### Films that contain magnesium with a prescribed minimum direct gap

Which of the 16 films that contain magnesium has a minimum direct gap of 1.459 eV, within 0.100 eV, is found by calculating candidates in turn with PBE in GPAW. For each candidate, the mean nearest-neighbour distance is already available from previous calculations:

```
candidate             crystal structure                    film  mean nearest-neighbour distance (Å)
MgO(0001)                      P6_3/mmc                   6.3 Å                                2.034
SrMgTeSe(11-20)                     R3m                   8.7 Å                                2.747
Mg2Ge(111)                 antifluorite                  14.8 Å                                2.750
Li2MgGe2Sn(11-20)                   R3m                   4.5 Å                                2.682
MgGeO3(001)                        C2/m                  17.8 Å                                1.882
MgCdTe2(11-20)                      R3m                   9.3 Å                                2.780
SrMgF4(010)                      Cmc2_1                   7.4 Å                                2.063
Mg2ZnO3(001)                       Immm                   9.1 Å                                2.049
Mg3Cd3Te2SeS3(10-10)               P31m                  13.0 Å                                2.527
Mg2TeS(001)                           –  12 Å, S at the surface                                2.623
MgZnO2(11-20)                       R3m                   8.2 Å                                1.937
NaMgAs(001)                      P4/nmm                  21.6 Å                                2.833
MgSnPb4S6(110)                     P2/m                   7.2 Å                                2.602
MgTi2O5(001)                       Cmcm                  15.2 Å                                1.871
MgSiP2(010)                      Pna2_1                   8.1 Å                                2.286
MgHg2Te2Se(100)                   I-4m2                   9.2 Å                                2.730
```

Earlier results for films that contain magnesium show that those with a larger mean nearest-neighbour distance mostly have a smaller minimum direct gap. This guides the choice of the next candidate.

First candidate: Mg2TeS(001), with 1.155 eV.

The last result is too low, so the next candidate has a smaller mean nearest-neighbour distance: Mg3Cd3Te2SeS3(10-10), with 2.527 Å. It gives 1.769 eV.

A line through the last two points meets the target at a mean nearest-neighbour distance of about 2.575 Å. MgSnPb4S6(110), with 2.602 Å, lies closest and yields 1.510 eV.

The tolerance is met, and the search ends with this crystal.